Among 13 crystals of space group R-3m, one with a net spin moment per atom of 1.08 μB (tolerance 0.04 μB) is sought. Each candidate is calculated in turn at the MS2 level in VASP 6.6.1. The input structures were relaxed with PBEsol prior to this work. Values of density of states near the Fermi level for each candidate, from earlier calculations, are listed below.

| candidate | DOS within 0.2 eV of the Fermi level (states/eV per atom) |
|---|---|
| CoCu3 | 0.4 |
| Mn2Ni4HgSi | 0.6 |
| CoPt | 1.1 |
| Co3Pb2 | 0.4 |
| NbCr4C5 | 0.4 |
| Fe3Pb2 | 0.4 |
| FeRu | 0.9 |
| Fe2TeO | 0.8 |
| NiPt | 0.5 |
| FeNi | 0.8 |
| FePt | 0.7 |
| Mn2Ni4AuSi | 0.7 |
| TiCr4C5 | 0.4 |

For crystals of space group R-3m, earlier results indicate that a higher density of states near the Fermi level mostly goes with a larger net spin moment per atom. The next candidate is chosen on this basis.

First run: Mn2Ni4AuSi, with a net spin moment per atom of 1.15 μB. Too high. Moving to a lower density of states near the Fermi level, the next run is Mn2Ni4HgSi (density of states near the Fermi level 0.6 states/eV per atom), with a result of 1.09 μB. This is the required crystal. The search is complete after two runs.